# Screening crystals that contain boron for a given band gap

The aim is to find which of 13 crystals that contain boron has a band gap of 1.1 eV, within 0.2 eV. The band gap is calculated for one candidate at a time with PBE+D3 in Quantum ESPRESSO. Before the calculations, the structures were relaxed using PBEsol. For all candidates the mean atomic mass is known in advance. The values are:

| candidate | structure | mean atomic mass (u) |
|---|---|---|
| In2BSb2As | Imm2 | 93.15 |
| BAs | wurtzite | 42.87 |
| GaBP2 | P3m1 | 35.62 |
| BN | wurtzite | 12.41 |
| Al2InBSb2P2 | Pmm2 | 60.63 |
| Al2InBSb2AsP | Pmm2 | 66.13 |
| AlBSbN | R3m | 43.39 |
| AlBP2 | R3m | 24.93 |
| LiBO2 | P2_1/c | 12.44 |
| BP | wurtzite | 20.89 |
| NaLiB2O4 | Pc | 14.44 |
| InBSbN | R3m | 65.35 |
| AlB2Sb2As | P3m1 | 61.17 |

Earlier results for crystals that contain boron show that those with a higher mean atomic mass mostly have a smaller band gap. This was used to guide the choice. The first calculation is for AlBSbN and gives 0.0 eV. Too low a value calls for a lower mean atomic mass. The next candidate, GaBP2 with 35.62 u, gives 0.3 eV. A straight line through the last two results puts the target at a mean atomic mass of about 14.90 u. Of the candidates left, NaLiB2O4 comes nearest, with 14.44 u, and it gives 5.0 eV. A straight line through the last two results puts the target at a mean atomic mass of about 32.01 u. Of the crystals left, AlBP2 comes nearest, at 24.93 u, and gives 0.5 eV. From the last two results, a linear estimate gives roughly 23.53 u for the mean atomic mass. The candidate left that comes nearest is BP (20.89 u). It gives 1.0 eV. This crystal is therefore the one that was looked for.